Calculations with WC in GPAW serve to determine the thickness of a film with (10-10) faces at which CdSe (wurtzite) reaches a band gap of 0.978 eV, within 0.040 eV. The crystal structures had been relaxed with PBE before these calculations. Calculations can be carried out only at the following settings: 3.8, 7.6, 11.4 and 15.2 Å.

A first run at 7.6 Å yields 1.348 eV.

A second run at 15.2 Å is needed, as the value is too high and one point does not show the direction. It gives 0.974 eV.

Here the result falls within the tolerance, which concludes the search.